# Volume per atom of Na4Au3 (Cmmm) as a function of biaxial strain in the (001) plane

Goal: find the biaxial strain in the (001) plane at which the volume per atom of Na4Au3 (Cmmm) equals 20.29 Å³ to within 0.03 Å³. Method: PBEsol calculations in Quantum ESPRESSO. For this question, the set of allowed settings is fixed: -0.5, 0, +0.5 and +1 %.

Starting at 0 %, the calculation gives 20.10 Å³. The next run uses +1 % and gives 20.46 Å³. This choice follows from two facts: the value so far is too low, and stretching a crystal usually gives it more volume. The linear estimate from the last two runs is about +0.53 %. At +0.5 %, the nearest available setting, the result is 20.28 Å³. The result meets the target of 20.29 Å³ within the tolerance. The search stops here.